The aim here is to find which of 9 crystals of space group Pm-3m that contain sulfur has a band gap of 2.80 eV within 0.08 eV, calculating the band gap with G0W0@PBE in VASP 6.6.1 for one candidate at a time. Before these calculations, all structures were relaxed with PBEsol. The mean atomic mass, already known for each candidate, is listed in the following table.

```
candidate	mean atomic mass (u)
Ba4TeS3	97
Ca4TeS3	48
Pb4SeS3	125
Li8Te3S	39
Sr4TeS3	72
Li8TeS3	23
Li8S3O	14
Li8SO3	11
Sr4Te3S	96
```

Since earlier results for crystals of space group Pm-3m that contain sulfur mostly pair a higher mean atomic mass with a smaller band gap, candidates were chosen with this in mind.

Sr4TeS3 is taken first, and its band gap comes to 3.37 eV. Being too high, the result leads to Sr4Te3S, a candidate with a higher mean atomic mass of 96 u. Its calculation gives 2.84 eV. This is the crystal that was sought, and the search ends here.